## Solving for the pressure at which ScAlN2 (P-4m2) reaches a target mean nearest-neighbour distance

The question is at which pressure the mean nearest-neighbour distance of ScAlN2 (P-4m2) reaches 1.956 Å. A tolerance of 0.001 Å is allowed. Calculations with PBEsol in Quantum ESPRESSO answer it. The search is limited to the settings 0, 1.5, 3 and 4.5 GPa.

At 0 GPa, the first run yields 1.967 Å. The value so far is too high. We know that pressure usually brings the atoms closer together. The next setting is therefore 1.5 GPa. It gives 1.961 Å. The linear estimate from the last two runs is about 2.8 GPa. We run the nearest setting, 3 GPa. The result is 1.955 Å. This is close enough. The search is complete after three runs.